Band gap across crystals that contain indium: looking for a match

I want to find which of 10 crystals that contain indium has a band gap of 0.56 eV, within 0.10 eV. I calculate the band gap for one candidate at a time with LDA in Quantum ESPRESSO 7.5. I collected the formation energy of the candidates from earlier calculations:

| candidate | structure | formation energy (eV/atom) |
|---|---|---|
| InPt2As | Pmn2_1 | −0.394 |
| AlInAsP | Pm | −0.347 |
| Y2Sc2InN5 | C2/m | −1.728 |
| ScGaIn2O6 | R3 | −2.453 |
| AlInO3 | R3c | −2.631 |
| GaIn2Sb3 | P3m1 | −0.080 |
| In3As2N | P3m1 | 0.011 |
| Ga5In3As8 | Amm2 | −0.255 |
| Al2InSb2As | P3m1 | −0.185 |
| ScInGeS | P3m1 | −0.746 |

Previous results for crystals that contain indium link a higher formation energy with a smaller band gap in most cases, and I choose the next candidate with that in mind. First run: InPt2As, with a band gap of 0.00 eV. The result is below the target, so I picked ScInGeS, with a lower formation energy of −0.746 eV/atom. Result: 0.00 eV. Below target. Next candidate: Y2Sc2InN5, formation energy −1.728 eV/atom, which is lower. It gives 0.61 eV. Good enough: this crystal meets the target, and it took three runs.